Determination of the biaxial strain in the (001) plane at which SnSiO4 (P2) attains a target band gap

The aim was to find the biaxial strain in the (001) plane for which the band gap of SnSiO4 (P2) equals 2.649 eV to within 0.007 eV. To this end, PBEsol calculations were run with GPAW 26.7.0. The accessible settings are restricted to -2, -1, 0, +1 and +2 %, and no runs are possible at any other value.

Initially, 0 % was used, and 2.670 eV was obtained. The first value lies above the target. To establish which way to proceed, a second run was carried out at +2 %. The result was 2.713 eV. According to a straight line through the last two runs, the target lies at about -1.0 %. The closest setting available, -1 %, gave 2.636 eV. No setting is found that meets the tolerance. The results for the neighbouring settings -1 % and 0 % enclose the target of 2.649 eV without reaching it closely enough. The best result, 2.636 eV, is recorded for -1 %. Linear interpolation gives about -0.6 % as the point where the target would be met.